### Screening crystals of space group Fm-3m that contain fluorine for a target static permittivity

Using Quantum ESPRESSO with PBE, I went through 10 crystals of space group Fm-3m that contain fluorine one at a time to find one with a static permittivity of 9.71, within 0.10. For each candidate, the minimum direct gap from earlier calculations is as follows.

| candidate | minimum direct gap (eV) |
|---|---|
| RbKMg2F6 | 6.9 |
| Rb2CaMgF6 | 6.8 |
| K2NaAlF6 | 6.8 |
| Cs2GaAgF6 | 2.7 |
| MgZrF6 | 6.8 |
| Cs2SiF6 | 6.9 |
| RbKZn2F6 | 3.7 |
| Cs2YAgF6 | 3.6 |
| K2SiF6 | 7.2 |
| Cs2PbF6 | 3.8 |

The choice leans on earlier results for crystals of space group Fm-3m that contain fluorine, where a larger minimum direct gap has mostly meant a lower static permittivity. Cs2SiF6 goes first and comes out at 6.03. The result is below the target, so the next candidate should have a smaller minimum direct gap. Cs2PbF6 has 3.8 eV and comes out at 9.33. The last two results, joined by a straight line, point to a minimum direct gap of about 3.4 eV. Among the candidates left, Cs2YAgF6 is nearest, with 3.6 eV, and gives 13.82. Too high. Going to a larger minimum direct gap, I picked RbKZn2F6 (3.7 eV), which gives 9.75. That is the one. Finished after four runs.